Calculations with r2SCAN in GPAW are used to locate the pressure at which the lattice parameter a of NbS (NiAs type) equals 3.261 Å to within 0.002 Å. Runs are available only at 0, 2.5, 5 and 7.5 GPa.

The search starts at 0 GPa, where the value is 3.295 Å. The current value is too high, and pressure usually shortens the lattice parameters. This points to 5 GPa as the next setting. It gives 3.262 Å. This meets the target of 3.261 Å within the allowed deviation. No further runs are needed.